The biaxial strain in the (0001) plane required for Ga2TeSe (P-6m2) to have a density of 5.146 g/cm³, within a tolerance of 0.020 g/cm³, is found through a series of PBE+D3(BJ) calculations in the unnamed code. Runs can be carried out at -2.4, -1.2, 0, +1.2 and +2.4 %, and at no other setting.

The opening run is made at 0 % and gives 5.279 g/cm³.

Physical reasoning fixes the next step. The present value is too high, and stretching a crystal usually lowers its density, so the search continues with +1.2 %, giving 5.210 g/cm³.

A linear estimate from the last two results places the target near +2.3 %. The closest setting available, +2.4 %, yields 5.136 g/cm³.

This value lies within the tolerance of the target, so the search stops here.

The runs are summarized below in the sequence in which they were made.

\begin{tabular}{lr}
\hline
strain (\%) & density (g/cm³) \\
\hline
0 & 5.279 \\
1.2 & 5.210 \\
2.4 & 5.136 \\
\hline
\end{tabular}